## Adjusting the biaxial strain in the (100) plane to set the density of Al2Ru (Fddd)

Using MACE-MPA-0 in MACE, we seek the biaxial strain in the (100) plane for which the density of Al2Ru (Fddd) comes to 6.25 g/cm³, allowing a tolerance of 0.01 g/cm³. Only the settings -1, -0.5, 0, +0.5 and +1 % were available for the calculations, and any answer must be drawn from them.

We begin at 0 %, which yields 6.20 g/cm³. The value so far was too low. Because stretching a crystal usually lowers its density, the next run used -0.5 %, which gave 6.25 g/cm³. The result falls within the tolerance, which ends the search after two runs.